# Finding the thickness of a film with (110) faces that gives AlN (zinc blende) a set electron affinity

VASP 6.6.1 calculations with r2SCAN+D3(BJ) guide the search. The target is an electron affinity of 2.591 eV for AlN (zinc blende), within 0.020 eV. We vary the thickness of a film with (110) faces. The geometries are those relaxed with r2SCAN, not with the method used for the values. We restrict the search to the settings we can compute, which are 6.2, 9.3, 12.4 and 15.5 Å.

The search starts at 6.2 Å, with a result of 2.902 eV.
The first run used a setting at one end of the range and gave a value that is too high. Only settings on one side remain. The next run therefore uses 12.4 Å, which gives 2.587 eV.
This is close enough. We end the search here.